r2SCAN+D3(BJ) calculations with VASP 6.6.1 locate the pressure giving FeC5O5 (C2/c) a minimum direct gap of 3.722 eV (tolerance 0.010 eV). The accessible settings are restricted to 0, 2, 4 and 6 GPa.

Starting at 0 GPa gives 3.882 eV. An end setting was tried first, and its result exceeded the target. Settings on one side are left, so 4 GPa is run next, yielding 3.717 eV.

This is within tolerance, and the search ends. Between the runs, interpolation gives about 3.88 GPa for exactly 3.722 eV.